At which biaxial strain in the (0001) plane does PdS (NiAs type) reach a volume per atom of 15.291 Å³, within 0.030 Å³? LDA calculations in SIESTA 5.4.2 answer this. Only the settings -2, -1, 0, +1 and +2 % are available for runs.

First, at 0 %, the result is 15.427 Å³. The current value is too high. As stretching a crystal usually gives it more volume, -1 % is the setting to try next. It gives 15.300 Å³. The target of 15.291 Å³ is met within the tolerance, and the search stops here.